Searching crystals that contain aluminium for a target bulk modulus

The goal is to find, among 8 crystals that contain aluminium, one with a bulk modulus of 106.91 GPa ± 3.00 GPa. Each candidate is calculated with PET-OMat-S in UPET.

Earlier calculations give the following values of formation energy for the candidates.

```
candidate,structure,formation energy (eV/atom)
MnAlNiAu,Pmmm,-0.28
TiAlCoMo,Pmmm,-0.27
Al2Ga2InN5,R3m,-0.71
MnAlInNi,P4/mmm,-0.19
Zr3TiAl3Sn,Pm,-0.40
Al2In2SbAs2P,Cmmm,0.00
Sc4AlInN6,C2,-1.41
Nb6AlPt,P-4m2,-0.31
```

The choice of candidate follows a trend seen in earlier results for crystals that contain aluminium: a higher formation energy mostly comes with a lower bulk modulus.

We start with Sc4AlInN6. Its bulk modulus comes out as 194.10 GPa. Too high. The next candidate, Al2Ga2InN5, has a higher formation energy of -0.71 eV/atom and gives 162.14 GPa. The result is above the target. We move to a higher formation energy and try MnAlInNi (-0.19 eV/atom), which gives 107.83 GPa. It is the crystal that was looked for, found after three runs.